## Finding the strain along [001] under uniaxial stress that gives Pb2TeSe (P4mm) a target minimum direct gap

At which strain along [001] under uniaxial stress does the minimum direct gap of Pb2TeSe (P4mm) reach 0.388 eV, within 0.010 eV? Calculations with PBEsol in Elk answer this. Before these calculations, each structure was relaxed with r2SCAN. Only the settings -1, -0.5, 0, +0.5 and +1 % are available for runs.

A first run at 0 % yields 0.480 eV. To find the direction from a result that is too high, a second run is made at +0.5 %, giving 0.531 eV. From a straight line through the last two results, the target lies near -0.90 %. At -1 %, the closest available setting, the result is 0.391 eV. That is close enough to 0.388 eV, and no further runs are made.